Target: electron affinity of 3.4 eV (tolerance 0.1 eV). Candidates: 9 films that contain sulfur. Method: HSE06@PBE, GPAW 26.7.0, one candidate per run. All structures had been relaxed beforehand using PBE.

Earlier calculations give the following band gap for each candidate.

```
candidate	crystal structure	film	band gap (eV)
Na2SO4(001)	Fddd	12.5 Å	6.46
Pb5SeS4(100)	C2/m	6.2 Å	1.31
Mg3Se2S(11-20)	P3m1	6.2 Å	3.60
Mg3Si3S2O7(001)	–	7 Å, S at the surface	2.87
AlInS3(10-10)	R-3	3.7 Å	2.97
Na4SnS4(001)	P-42_1c	7.0 Å	3.03
Cd2HgSeS2(11-20)	P3m1	6.4 Å	2.11
BaS(001)	rock salt	16.1 Å	3.02
Na2S(110)	antifluorite	7.0 Å	2.91
```

Among films that contain sulfur, a larger band gap has mostly gone with a smaller electron affinity in earlier results, and the search uses this.

The first candidate is AlInS3(10-10). Its electron affinity is 4.2 eV.

The result exceeds the target. The next choice, Mg3Se2S(11-20), has a larger band gap of 3.60 eV and gives 3.0 eV.

Fitting a straight line to the last two points gives a band gap of about 3.39 eV. Na4SnS4(001), at 3.03 eV, is the nearest match left. It yields 3.6 eV.

The search ended without a match. Based on the results so far and the rule that guided the search, the wanted crystal should have a band gap between 3.03 eV and 3.60 eV. None of the untried candidates lies in that range. The closest result was that of Na4SnS4(001), at 3.6 eV.